The question is which of 13 crystals of four elements reaches an effective electron mass of 0.55 mₑ, with a tolerance of 0.02 mₑ. PBE calculations in the unnamed code test one candidate at a time.

The table lists the minimum direct gap for each candidate, taken from earlier calculations.

| candidate | structure | minimum direct gap (eV) |
|---|---|---|
| Zr2PtSnS8 | C2/m | 0.72 |
| AlGa4InN6 | Cm | 1.53 |
| ZrHfSi2O8 | Pm | 4.30 |
| YSc2GaN4 | R3m | 1.50 |
| GaInHgTe4 | I-4 | 0.61 |
| In4SiGe3O14 | R-3m | 1.17 |
| Ti2Ge3SnO9 | P4/mmm | 2.10 |
| Sr3BAsO3 | P6_3/mmc | 2.11 |
| Al3GaIn2P6 | P3m1 | 1.13 |
| Zn7HgSe2S6 | Cm | 1.18 |
| BaHfAl2O6 | P4/mmm | 2.56 |
| MgAu2SiS4 | Pmn2_1 | 1.86 |
| YGa2InN4 | Cm | 0.80 |

Earlier results for crystals of four elements link minimum direct gap and effective electron mass: where the minimum direct gap is larger, the effective electron mass is mostly larger. This rule guides the search.

The first candidate is Ti2Ge3SnO9, and its effective electron mass comes out as 0.30 mₑ.

The result is too low. Next is BaHfAl2O6, whose minimum direct gap is larger at 2.56 eV, and it gives 0.56 mₑ.

This crystal is the one that was looked for, so the search ends here.